We search among 10 crystals that contain gallium for one whose Debye temperature equals 324 K to within 8 K. Each candidate is calculated in turn, using r2SCAN in GPAW 26.7.0.

The mean atomic mass is already known for every candidate, and the table below lists it.

| candidate | mean atomic mass (u) |
|---|---|
| GaAgHg2Te4 (I-4) | 136.15 |
| GaCuHg2Te4 (I-4) | 130.61 |
| GaAuHg2Te4 (I-4) | 147.28 |
| Ga4SbAs3 (P-43m) | 78.18 |
| GaBP2 (P-4m2) | 35.62 |
| Al2Ga2SbAs3 (Cmm2) | 67.49 |
| Ga3SbP2 (P3m1) | 65.48 |
| Ga4SiGeSe2 (I-4) | 67.19 |
| Ga3SbP2 (I-4m2) | 65.48 |
| Al3GaSbAs3 (R3m) | 62.15 |

In earlier results for crystals that contain gallium, a higher mean atomic mass has mostly been accompanied by a lower Debye temperature. We use this trend to decide which of the candidates to examine.

The first candidate is Ga3SbP2 (I-4m2), and its Debye temperature comes out as 365 K.

Since the value lies above the target, we turn to a crystal with a higher mean atomic mass, namely Ga4SbAs3 with 78.18 u, and obtain 324 K.

With that, the search is over, since this crystal matches the target within the tolerance after two runs.